Calculations with HSE06@PBE in GPAW are performed on one candidate at a time to find which of 13 crystals that contain aluminium has a band gap of 0.858 eV, within 0.100 eV. Prior to these calculations, the structures were relaxed with PBE+D3(BJ). The table below lists the known mean atomic mass of each candidate.

```
candidate                  mean atomic mass (u)
AlB3PN3 (P3m1)                            16.55
AlBiO3 (R3m)                              56.79
Al2PCl (Pmn2_1)                           30.10
AlGaIn2Te2Se2 (Pm)                        92.44
Al2B2PN3 (Pmm2)                           18.57
NbAlAs2Br2 (Pm)                           71.59
AlPS4 (P-42c)                             31.03
AlBiO3 (cubic perovskite)                 56.79
Al2B4PN5 (Amm2)                           16.52
AlGa4In3Te8 (P3m1)                       104.45
Al5Ga3Te2Se3S3 (P3m1)                     58.27
AlB3As4 (Imm2)                            44.89
AlB3P4 (Imm2)                             22.91
```

Among crystals that contain aluminium, a higher mean atomic mass has been found in earlier results to go mostly with a smaller band gap, and the selection was guided accordingly.

The search is begun with AlPS4, giving 3.499 eV.

The value is too high, and AlGa4In3Te8, having a higher mean atomic mass of 104.45 u, is therefore examined. It gives 0.713 eV.

A linear estimate from the two most recent results suggests a mean atomic mass of roughly 100.63 u. The closest candidate left is AlGaIn2Te2Se2, at 92.44 u, which yields 0.841 eV.

The candidate meeting the target is AlGaIn2Te2Se2, with 0.841 eV.